In this exercise we ask at which biaxial strain in the (11-20) plane the volume per atom of CoRh (R-3m) reaches 13.65 Å³, within 0.03 Å³. We answer it with MACE-MPA-0 calculations in MACE. Only the settings 0, +1.2, +2.4 and +3.6 % are open to us, so we work with these.

We start at 0 %. The result is 12.96 Å³. So far the result is too low. Here it helps that stretching a crystal usually gives it more volume. Following that, we move to +1.2 %, which gives 13.18 Å³. A linear estimate from the last two runs puts the target at roughly +3.8 %. The nearest setting we can use is +3.6 %, which gives 13.64 Å³. This meets the target of 13.65 Å³ within the tolerance, which took three runs in all.